**Search among crystals that contain strontium for a wanted electronic permittivity**

Among 11 crystals that contain strontium, we looked for a crystal with an electronic permittivity of 6.82, within 0.10. Each candidate was calculated separately with PBEsol in Quantum ESPRESSO 7.5. Before the search began, we collected the band gap of each candidate from earlier calculations, as shown in the table.

```
candidate  structure  band gap (eV)
SrCaTi2O6      I-42m          2.234
Sr2TaGaO6       I4/m          4.160
Ba2SrCl6       P-62m          4.227
Sr3SbCl3       Pm-3m          1.529
SrO2          I4/mmm          2.794
Sr2ZrTiO6       I4/m          2.705
SrCa3Te4       Pm-3m          1.367
Sr2TeSe       P4/mmm          1.697
BaSr3Cl8       Pm-3m          5.188
SrCaOsH6       F-43m          2.508
SrCa2F6        P-3m1          6.990
```

Earlier results for crystals that contain strontium showed that those with a larger band gap mostly had a lower electronic permittivity, and this guided the choice of candidates.

We started with Sr2ZrTiO6, which gave 5.36.

With the result too low, we chose SrCa3Te4, whose band gap of 1.367 eV was smaller. Its calculation gave 6.78.

This crystal met the requirement, and no further candidates were checked.